## Selection of a crystal by defect formation energy from selenium vacancies in crystals that contain sulfur

Calculations with PBE in the unnamed plane-wave code were made for one candidate after another, to find among 11 selenium vacancies in crystals that contain sulfur one with a defect formation energy of 2.233 eV within 0.090 eV. The maximum shift of a host atom of each candidate was known from earlier calculations and is listed in the table below.

```
candidate     crystal structure                                                       defect  max. shift of a host atom (Å)
ZnCd3Se3S                   R3m                                 Se vacancy, cell of 31 atoms                          0.668
Tl3AsSe2S                    Cm                                 Se vacancy, cell of 27 atoms                          0.655
ZnHg2SeS2                  P3m1                                 Se vacancy, cell of 23 atoms                          0.619
MgZnSeS                    P3m1         Se vacancy (next to 1 Mg and 3 Zn), cell of 47 atoms                          0.844
ZnCd2Se2S                 I-4m2                                 Se vacancy, cell of 29 atoms                          0.721
Cd3Hg2Se2S3                 R3m                  Se vacancy (next to 4 Cd), cell of 39 atoms                          0.726
TiSeS                         –                          Se vacancy, sheet, cell of 35 atoms                          0.356
Zn5TeSe3S                  Imm2                   Se vacancy (site 2 of 3), cell of 29 atoms                          0.775
PtSn2Se3S3                    –            Se vacancy (site 1 of 3), sheet, cell of 26 atoms                          0.586
In2SeS                        –                          Se vacancy, sheet, cell of 35 atoms                          0.338
Sc3BiTe3Se2S                  –  Se vacancy (next to 2 Bi and 4 Sc), sheet, cell of 19 atoms                          0.415
```

For selenium vacancies in crystals that contain sulfur, earlier results showed that the defect formation energy was mostly higher where the maximum shift of a host atom was larger. The search made use of this. First, the Se vacancy in ZnHg2SeS2 was calculated, giving 1.258 eV. A result that low called for a larger maximum shift of a host atom. The next candidate, the Se vacancy in MgZnSeS, with a maximum shift of a host atom of 0.844 Å, gave 3.565 eV. A linear estimate from the last two results placed the target near a maximum shift of a host atom of 0.714 Å. The closest remaining candidate was the Se vacancy in ZnCd2Se2S, at 0.721 Å, which gave 2.540 eV. From the last two results, a straight line gave a maximum shift of a host atom of roughly 0.684 Å for the target. The Se vacancy in ZnCd3Se3S, with 0.668 Å, was nearest among those left and gave 2.502 eV. This was too high, so a crystal with a smaller maximum shift of a host atom came next: the Se vacancy in Tl3AsSe2S, with 0.655 Å. It gave 1.398 eV. The search ended without a match. From the results so far and the rule that guided the search, the wanted crystal was expected to have a maximum shift of a host atom between 0.655 Å and 0.668 Å, but none of the untried candidates fell in that range. The closest result was that of the Se vacancy in ZnCd3Se3S, at 2.502 eV.